Aim: the share of Na replaced by Mg that brings the density of states near the Fermi level of NaAlSi (P4/nmm) to 0.117 states/eV per atom, within 0.003 states/eV per atom. Method: r2SCAN in VASP. The set of settings I can compute is fixed to 0, 6.25, 12.5 and 25 %, and no other setting can be checked.

Run 1 is at 0 %. It gives 0.109 states/eV per atom. The first run, at the extreme end of the available settings, gave a result that was too low, so only the settings on one side of it remain. I continue with 12.5 %, which gives 0.152 states/eV per atom.

The target lies between the results at 0 % and 12.5 %, so I run at 6.25 %, which lies between them. It gives 0.117 states/eV per atom. With this the target is met, and I close the search after three runs.